This memo records a search for the biaxial strain in the (0001) plane at which MgZnSeS (P3m1) has a phonon-limited electron mobility at 300 K of 314 cm²/(V s), within 1 cm²/(V s), using PBEsol in Quantum ESPRESSO. Mobilities combine HSE06 bands (VASP) with GGA electron–phonon couplings (Quantum ESPRESSO). Calculations can be carried out for -1.5, -1, -0.5 and 0 % only, and at no other setting.

At 0 %, the first result is 304 cm²/(V s). The first run used an end setting of the range and the result was too low. Only settings on one side remain. The next run uses -0.5 %, which gives 314 cm²/(V s). The target of 314 cm²/(V s) is met within tolerance, and the search stops here.